Using LDA in SIESTA, I searched 10 crystals that contain indium for an effective hole mass of 0.22 mₑ, within 0.01 mₑ, one calculation at a time. The geometries were relaxed beforehand, using r2SCAN+D3(BJ).

Here is the minimum direct gap of each candidate, as found in earlier calculations.

```
candidate          minimum direct gap (eV)
GaInSeS (R3m)                          0.7
Ga3InSe4 (Cm)                          0.6
In6Se5S (Cm)                           0.3
In2SeS (R3m)                           0.4
InSe (C2/m)                            1.2
In2Se3 (Pnma)                          0.7
GaInS2 (P3m1)                          0.9
Ga3In3Te2Se4 (Cm)                      0.4
Ga7InSe7S (P3m1)                       0.7
Ga2InSe3 (Cm)                          0.5
```

For crystals that contain indium, earlier results show a clear tendency: a larger minimum direct gap mostly comes with a larger effective hole mass. I let this guide the choice.

First up is In6Se5S, with an effective hole mass of 0.11 mₑ.

That is too low, so next comes a crystal with a larger minimum direct gap: Ga2InSe3, with 0.5 eV. It gives 0.16 mₑ.

Falling short of the target, I turned to a crystal with a larger minimum direct gap, GaInSeS at 0.7 eV. It gives 0.22 mₑ.

This crystal fits the target of 0.22 mₑ, and I stopped there after three runs.